Among 16 films that contain phosphorus, we seek one with an ionisation energy of 4.6 eV to within 0.1 eV, calculating the ionisation energy with r2SCAN in the unnamed code for one candidate at a time. All structures had been optimised with PBE before the present calculations.

For each candidate, the band gap is already available from earlier calculations and is reported below.

```
candidate          crystal structure    film  band gap (eV)
Al2AsP(11-20)                    R3m   4.0 Å          2.439
GaIn4P5(11-20)                   R3m   6.2 Å          0.931
Ga5InAs3P3(10-10)               P31m   6.0 Å          1.229
Cu2P2O7(110)                    C2/m   5.2 Å          0.968
In5AsP4(100)                    Imm2   4.2 Å          2.056
In2SbP(11-20)                   P3m1   4.4 Å          1.874
AlGaPN(11-20)                    R3m   8.7 Å          0.400
In5As2P3(010)                     Cm   8.6 Å          1.343
Al5P3N2(11-20)                   R3m   5.4 Å          1.004
In4P3N(11-20)                    R3m   8.1 Å          1.046
Ga6Sb3AsP2(10-10)               P31m  18.7 Å          0.402
In2AsP(11-20)                    R3m  10.7 Å          1.108
Ga3InP4(11-20)                  P3m1   5.9 Å          1.373
Cs4PBr(11-20)                   R-3m  12.5 Å          0.255
Al3InSb2P2(010)                   Cm   6.3 Å          0.577
BaCaGa4P4(11-20)               P-3m1   3.9 Å          0.880
```

In the case of films that contain phosphorus, earlier work shows that a larger band gap is largely associated with a higher ionisation energy, and the search is steered accordingly.

The search starts with In4P3N(11-20), yielding 5.5 eV.

Since the result lies above the target, the next candidate should have a smaller band gap. The choice is Al3InSb2P2(010) (0.577 eV), giving 5.4 eV.

As this exceeds the target, a crystal with a smaller band gap is chosen next: Cs4PBr(11-20), with 0.255 eV, which gives 1.8 eV.

A linear estimate from the last two results suggests that the target corresponds to a band gap near 0.505 eV. The nearest remaining candidate is Ga6Sb3AsP2(10-10), with 0.402 eV, which yields 4.6 eV.

The result agrees with 4.6 eV within the tolerance, so this crystal is the one sought.